A target maximum zone-centre phonon frequency without LO shift among crystals of three elements

We searched 10 crystals of three elements for a maximum zone-centre phonon frequency without LO shift of 191.54 cm⁻¹ (tolerance 20.00 cm⁻¹), calculating one candidate after another with PBE in the unnamed plane-wave code.

The bulk modulus of each candidate is already known from earlier calculations:

| candidate | structure | bulk modulus (GPa) |
|---|---|---|
| Al2In3P5 | R3m | 67.64 |
| GeSn5N8 | I-4 | 89.42 |
| Sc4In3N7 | C2/m | 180.06 |
| Y5Si3Ge | P6_3/mcm | 71.58 |
| TaNb2Sb3 | Cm | 129.69 |
| ZnCd4Se5 | Imm2 | 46.55 |
| VFeB2 | Amm2 | 264.58 |
| Fe4Co3Ni | I4/mmm | 188.72 |
| Cu2AgSn | P4/mmm | 96.61 |
| MgTl2As2 | R-3m | 32.64 |

Earlier results for crystals of three elements suggest that the maximum zone-centre phonon frequency without LO shift is mostly higher where the bulk modulus is higher, and the search uses this as a guide. Starting with Fe4Co3Ni, we obtain 277.25 cm⁻¹. The result is above the target, so we moved to Sc4In3N7, whose bulk modulus is lower at 180.06 GPa. It gives 557.33 cm⁻¹. With Sc4In3N7 the result drifted away from the target, against expectation from the bulk modulus. So the bulk modulus is not all that counts, and we went on. Since the result exceeds the target, the next candidate has a lower bulk modulus. This is Al2In3P5 (67.64 GPa), which gives 439.19 cm⁻¹. The value is too high, so the next candidate, MgTl2As2, has a lower bulk modulus (32.64 GPa). It yields 178.80 cm⁻¹. That identifies the crystal sought, and no further candidates are needed.